## Finding the thickness of a film with (11-20) faces at which KBrO3 (R3m) reaches a given ionisation energy

The target is an ionisation energy of 6.646 eV for KBrO3 (R3m), within 0.010 eV, and the setting to find is the thickness of a film with (11-20) faces. The runs used r2SCAN in VASP. Runs are possible only at 8.9, 11.8, 14.8 and 17.8 Å.

The first setting is 14.8 Å. The result is 6.703 eV. The value lies above the target. To learn which way to go, a second run was made at 17.8 Å, giving 6.646 eV. That is close enough to 6.646 eV, so no further runs are needed.